### Finding a crystal with a target elastic constant C12 among crystals of space group Fm-3m

I ask which of 11 crystals of space group Fm-3m has an elastic constant C12 of 41.6 GPa, within 4.0 GPa, and calculate the elastic constant C12 one candidate at a time with PET-MAD-S 1.6 in UPET.

The formation energy of each candidate is known from earlier calculations and is listed in the table below.

```
candidate   formation energy (eV/atom)
Cs2CdHgCl6                     -1.6175
SrGeF6                         -3.3178
Cs2SBrF6                       -2.0091
Cs2CdPbH6                      -0.0136
AlRe3                          -0.0242
ZrZn3                          -0.2222
Cs2SnPbCl6                     -1.7183
Cs2CaZnBr6                     -1.9509
Li6CdCl8                       -1.9368
Y6AlGaC2                       -0.6100
InCu7                           0.0516
```

Since earlier results for crystals of space group Fm-3m mostly pair a higher formation energy with a higher elastic constant C12, I use the formation energy to pick which candidate to try.

A first calculation for SrGeF6 yields 9.7 GPa.

Since the value is too low, the next candidate should have a higher formation energy. I take Cs2SBrF6 (-2.0091 eV/atom), which yields 5.0 GPa.

The value for Cs2SBrF6 runs against the expected trend, so I cannot rely on the formation energy alone. Since the value is too low, the next candidate should have a higher formation energy. I take Cs2CdHgCl6 (-1.6175 eV/atom), which yields 26.2 GPa.

The result falls short of the target. I therefore choose ZrZn3, whose formation energy is higher at -0.2222 eV/atom, and obtain 75.6 GPa.

With the result above the target, I move to Y6AlGaC2, whose formation energy of -0.6100 eV/atom is lower. The calculation gives 39.3 GPa.

I therefore take this crystal as the one I was looking for, since its result meets the target within the tolerance. In total I made five runs.